Matching a required density within crystals of space group P-4m2 that contain oxygen

Among 11 crystals of space group P-4m2 that contain oxygen, I looked for one with a density of 10.652 g/cm³ to within 0.300 g/cm³, running MACE-MPA-0 in MACE on one candidate after the other.

Here is the mean atomic mass for all candidates, which was known beforehand.

| candidate | mean atomic mass (u) |
|---|---|
| SiGe3O8 | 31.2 |
| Zr3SiO8 | 35.8 |
| Si3SnO8 | 27.6 |
| Zn2SeO | 56.4 |
| Hf2TiNbO8 | 52.1 |
| Ba2Sr2HfTi2NbO12 | 50.5 |
| Zr2TiNbO8 | 37.6 |
| Hf3WO8 | 70.6 |
| HfGeSn2O8 | 51.4 |
| ScSbO4 | 38.5 |
| Hf3TiO8 | 59.3 |

In earlier results for crystals of space group P-4m2 that contain oxygen, the mean atomic mass and the density mostly rise together. A higher mean atomic mass therefore points to a higher density, and that guides the choice.

I started with Zr2TiNbO8 and got a density of 5.586 g/cm³. Since the value falls short, a candidate with a higher mean atomic mass comes next. That is Hf3TiO8 (59.3 u), which gives 8.951 g/cm³. Drawing a straight line through the last two results gives a mean atomic mass of roughly 70.3 u. The closest remaining match is Hf3WO8 at 70.6 u, with a result of 10.592 g/cm³. That result is within the tolerance of the target, so this is the crystal the search was after.